### A screen of crystals of space group Fmm2 for a target band gap

The question is which of 9 crystals of space group Fmm2 has a band gap of 7.9 eV, within 0.2 eV. The band gap is calculated for one candidate at a time with PBE0@PBE in GPAW. These calculations start from structures relaxed with PBE.

The table gives the known mean atomic mass for every candidate.

```
candidate	mean atomic mass (u)
Si3CO8	19
Zn2Cd2Se3S	78
Si3SnO8	28
Cs2Au2I3Cl3	115
Ca2Cd2SbAsI2	94
ZrSi3O8	25
MgZnCd2Se2S2	67
Zn2Cd2SeS3	66
Cs2Au2Br3Cl3	101
```

This search draws on earlier results for crystals of space group Fmm2. In those, the band gap was mostly smaller when the mean atomic mass was higher. The next candidate is chosen accordingly.

The calculation for Cs2Au2Br3Cl3 comes first. Its band gap is 1.9 eV. A result that is too low calls for a lower mean atomic mass. The candidate Si3CO8 has 19 u. It yields 7.9 eV. With this result the search is complete after two runs. This crystal is the answer.